At which biaxial strain in the (001) plane does Al3GaIn2P2N4 (P1) attain a mean nearest-neighbour distance of 2.0587 Å, within 0.0010 Å? PBE calculations in VASP address this. Within this study, simulations are restricted to 0, +1.2, +2.4 and +3.6 %.

Starting from 0 %, the result is 2.0475 Å. The value so far is too low. Since stretching a crystal usually moves its atoms apart, the next run uses +1.2 % and gives 2.0583 Å. Agreement with the target of 2.0587 Å is within the tolerance, which concludes the search after two runs.